Target lattice parameter a 3.96 Å, tolerance 0.02 Å, among 16 crystals of space group Immm that contain sulfur. Calculations one candidate at a time, PET-MAD-S 1.6 in UPET. Known in advance for all candidates: the mean atomic mass.

```
candidate  mean atomic mass (u)
Sn3Se2S                   91.02
CdPb2S3                  103.83
Y3SeS2                    68.30
GaIn2S3                   65.92
Ba2SrS3                   76.41
Cd3Se2S                   87.87
Ge2SnS3                   60.02
Hg2SnS3                  102.68
Pb3SeS2                  127.45
Hg5SeS4                  121.02
Sn5SeS4                   80.08
Pb3Se2S                  135.27
SnPb2S3                  104.88
Pb5Se4S                  138.39
Zn3Se2S                   64.36
Sn5Se4S                   94.15
```

Guide for the search: in crystals of space group Immm that contain sulfur, earlier results pair a higher mean atomic mass mostly with a larger lattice parameter a.

Run 1: Sn5Se4S. Result 4.23 Å.

Since the value is above the target, Ge2SnS3 follows, with its lower mean atomic mass of 60.02 u. It gives 3.92 Å.

A straight line through the last two results puts the target at a mean atomic mass of about 64.42 u. Nearest among those left: Zn3Se2S (64.36 u), giving 3.69 Å.

Zn3Se2S does not follow the rule of thumb: its result is further from the target. Other factors besides the mean atomic mass play a part. Since the value is below the target, Cd3Se2S follows, with its higher mean atomic mass of 87.87 u. It gives 3.96 Å.

The target was 3.96 Å, and this crystal meets it. Search stopped after four runs.